## Finding the right share of Zn replaced by Mg for a chosen Poisson's ratio in Zn3CdO4 (Amm2)

We look for the share of Zn replaced by Mg that gives Zn3CdO4 (Amm2) a Poisson's ratio of 0.3971, within 0.0020. Each run is a MACE-MPA-0+D3(BJ) calculation in MACE 0.3.16. Runs were possible at a fixed set of settings only. These were 0, 33.3, 66.7 and 100 %.

At 33.3 %, the calculation gives 0.3921. This falls short of the target. A single run cannot show the trend, so we test 66.7 %. It gives 0.3857. Draw a straight line through the last two points. It reaches the target near 7 %. At 0 %, the nearest option, the result is 0.3974. The value is within the tolerance. No further runs are needed.